The aim was to find which of 10 crystals of space group C2 had a band gap of 3.62 eV, within 0.10 eV. The band gap was calculated with PBEsol in VASP 6.6.1, one candidate at a time. Values of the mean nearest-neighbour distance, taken from earlier calculations, were available for all candidates and are listed below.

| candidate | mean nearest-neighbour distance (Å) |
|---|---|
| HfTi | 2.860 |
| Ge2CO6 | 1.548 |
| AlIn3Sb2P2 | 2.560 |
| Ga2Cd4AgAuO8 | 1.991 |
| LiAlAs2O7 | 1.738 |
| Hf3Si3N8 | 1.798 |
| Si3SO8 | 1.603 |
| Cd2Cu3AgSn2Se8 | 2.457 |
| In4N3F3 | 2.163 |
| YSc2AlN4 | 2.153 |

For crystals of space group C2, earlier results showed that the band gap was mostly smaller where the mean nearest-neighbour distance was larger. The search made use of this.

The first candidate, YSc2AlN4, gave a band gap of 0.25 eV. The result fell short of the target, and Ge2CO6, whose mean nearest-neighbour distance was 1.548 Å, was chosen for its smaller mean nearest-neighbour distance. It gave 3.66 eV. This was the crystal that had been looked for, and the search ended.